Among 10 crystals of space group C2/m, one with a minimum direct gap of 3.244 eV within 0.100 eV is sought. Each candidate is calculated separately using HSE06@PBE in GPAW 26.7.0. The calculations used crystal structures relaxed with PBE.

Known values of mean atomic mass for each candidate are given in the table.

```
candidate  mean atomic mass (u)
Ga2O3                      37.5
Cs2LaLuS4                  88.5
YAlO3                      32.8
Sr2TaGaO6                  52.2
Rb2LaLuS4                  76.6
K2LaLuS4                   65.0
Na2LaLuS4                  61.0
Mg3Zn2O5                   28.4
LaNbPb2O6                  74.2
Na3HF2                     18.0
```

Earlier results for crystals of space group C2/m show that those with a higher mean atomic mass mostly have a smaller minimum direct gap. This was used to guide the choice. The search begins with K2LaLuS4, which gives 3.518 eV. The value is above the target, and LaNbPb2O6, with a higher mean atomic mass of 74.2 u, is tried next. It gives 3.197 eV. Since the result agrees with 3.244 eV, this crystal is the one that was looked for.